The minimum direct gap of Zr3HfO8 (P-4m2) and the biaxial strain in the (001) plane needed to hit the target

I wanted to find the biaxial strain in the (001) plane at which Zr3HfO8 (P-4m2) has a minimum direct gap of 5.889 eV (tolerance 0.010 eV), so I ran VASP 6.6.1 with HSE06 at several settings. I should mention that the geometries were relaxed beforehand with PBEsol. I can't choose the setting freely. The runs can be done at -2.4, -1.6, -0.8 and 0 % and at no other values.

The first calculation was at 0 %. It came out at 5.819 eV. The value from my first run was too low, and that run had used the last setting available in that direction. That left one side only, so I tried −0.8 % and got 5.887 eV. Close enough to the target, so I stopped here.